To find a crystal with a bulk modulus of 48 GPa (tolerance 4 GPa) among 11 crystals of space group Pm, we calculated candidates individually with PET-OMAD-S in UPET 0.3.1. Values of the volume per atom from earlier calculations are available for all candidates and are collected in the table below.

```
candidate    volume per atom (Å³)
Si7Ge                      20.312
Hf3VAlSi3                  16.267
In4As2PN                   23.875
Ga3In5Sb5P3                28.632
HfTi2TaSi4                 15.128
AlIn5Sb4N2                 25.787
GaIn5As6                   27.317
Cd3Pt3Sn2                  18.951
TiPtSiGe                   15.692
ZrTiV2Si4                  14.400
AlGaIn6N8                  14.359
```

Among crystals of space group Pm, a larger volume per atom has mostly gone with a lower bulk modulus in earlier results. The search was guided by this relation.

We began with Cd3Pt3Sn2, whose bulk modulus comes out as 92 GPa.

Next, In4As2PN was chosen for its larger volume per atom of 23.875 Å³, since the previous value was too high. It yields 66 GPa.

Following the linear estimate of about 27.284 Å³ for the volume per atom, the next candidate was GaIn5As6 (27.317 Å³), which yields 54 GPa.

Being too high, the value calls for a larger volume per atom. For Ga3In5Sb5P3, with 28.632 Å³, the result is 51 GPa.

Accordingly, this is the crystal being sought, found after four runs.